### Search over shear strain between [001] and [110] for the target band gap of ZnTe (zinc blende)

Runs with WC in SIESTA 5.4.2 determine at which shear strain between [001] and [110] the band gap of ZnTe (zinc blende) equals 1.135 eV, within 0.008 eV. The search is limited to the settings 0, +1.5, +3 and +4.5 %.

A first run at 0 % returns 1.242 eV.
Because the first run already sits at an extreme setting and its value is too high, the search can only move in one direction. The next run takes +3 % and yields 1.134 eV.
This value falls within the tolerance, and the search concludes.
An interpolation between the runs places a value of exactly 1.135 eV near +2.97 %.